Calculations with HSE06, performed with VASP, are used to establish at which strain along [110] under uniaxial stress the volume per atom of Ba2SnO4 (I4/mmm) comes to 16.52 Å³ within 0.01 Å³. The settings open to calculation are restricted to -1, 0, +1 and +2 %.

The starting point is 0 %, for which 16.34 Å³ is found.
Because the current result is too low and stretching a crystal usually gives it more volume, the search proceeds to +2 %. The value found there is 16.52 Å³.
With this result the target of 16.52 Å³ is reached within the tolerance, and the search is ended.